This search looks for the share of Ge replaced by Si that brings the formation energy of Zr3Ge3N8 (C2) to -1.015 eV/atom within 0.020 eV/atom, using VASP 6.6.1 with PBE. The settings available for a run are 0, 33.3, 66.7 and 100 %, and nothing in between.

To begin, we calculate at 33.3 %. The result is -0.783 eV/atom.
That is too high, and one run does not tell us which way to go, so we try 100 % next. It gives -1.139 eV/atom.
A straight line through the last two runs reaches the target at about 77 %. The nearest available setting is 66.7 %, which gives -1.016 eV/atom.
This meets the target within the tolerance. The search took three runs in total.